The task is to find the pressure that gives LiMoSO (R3m) a lattice parameter a of 2.939 Å, to within 0.004 Å. The runs use PBEsol in VASP. Calculations are available only at the following settings: 0, 5, 10 and 15 GPa.

We start at 0 GPa and obtain 2.973 Å.

The value so far is too high. Since pressure usually shortens the lattice parameters, the next run moves to 5 GPa, which gives 2.939 Å. The search is complete, since the result now meets the target of 2.939 Å within the tolerance. It used two runs.